### Searching crystals of space group Pm for a chosen band gap

There are 9 crystals of space group Pm to choose from, and the one wanted has a band gap of 3.0 eV, to within 0.1 eV. Its band gap is found by calculations with PBEsol+D3(BJ) in GPAW, done for one candidate after another. A separate method, r2SCAN, was used to relax the crystal structures before these calculations were made. The following table gives the mean atomic mass of all candidates, which is known beforehand.

| candidate | mean atomic mass (u) |
|---|---|
| Sb3As5Te6 | 107.5 |
| Al2Tl2SbAsP2 | 90.2 |
| ZnCd3S4 | 66.4 |
| Ga4Sb2AsP | 78.5 |
| K2GeSnCl6 | 48.2 |
| Zn5HgTe6 | 107.8 |
| Zn5HgSe6 | 83.4 |
| In4Sb2AsP | 101.1 |
| ZnGa2In2CdO8 | 48.2 |

Earlier results for crystals of space group Pm show that those with a higher mean atomic mass mostly have a lower value of the band gap. This was used to guide the choice of candidates.

For the first candidate, Sb3As5Te6, the calculated band gap is 0.0 eV. The value is too low. The next choice is therefore K2GeSnCl6, which has a lower mean atomic mass of 48.2 u, and its result is 3.0 eV. This matches the target of 3.0 eV within the tolerance, so the search among the crystals ends here.